### Screening films that contain arsenic by ionisation energy

Which of 8 films that contain arsenic has an ionisation energy of 5.8 eV, within 0.1 eV? The ionisation energy is calculated for one candidate at a time with r2SCAN in VASP 6.6.1.

Earlier calculations provide the mean nearest-neighbour distance of every candidate. The table shows them.

```
candidate         crystal structure    film  mean nearest-neighbour distance (Å)
AlGa2As3(010)                Cmc2_1   6.9 Å                                 2.40
Al4SbAsP2(11-20)                R3m  10.1 Å                                 2.39
AlGaInAs3(010)                 Imm2   6.2 Å                                 2.49
Tl3AsSe2S(010)                   Cm   9.6 Å                                 2.62
Al3BiSbAs(11-20)               P3m1   4.3 Å                                 2.53
Al2AsP(11-20)                   R3m   7.9 Å                                 2.36
RhAsTe(001)                   P2_13  15.4 Å                                 2.51
Ga5As3P2(100)                  Imm2   5.9 Å                                 2.38
```

For films that contain arsenic, earlier results link mean nearest-neighbour distance and ionisation energy. A larger mean nearest-neighbour distance usually comes with a lower ionisation energy. The next candidate is chosen on this basis.

First comes AlGaInAs3(010), with an ionisation energy of 5.2 eV.

The value is too low. So the next pick is Al2AsP(11-20), whose mean nearest-neighbour distance is smaller, at 2.36 Å. It gives 5.8 eV.

Its value meets the target of 5.8 eV. This is the crystal that was looked for.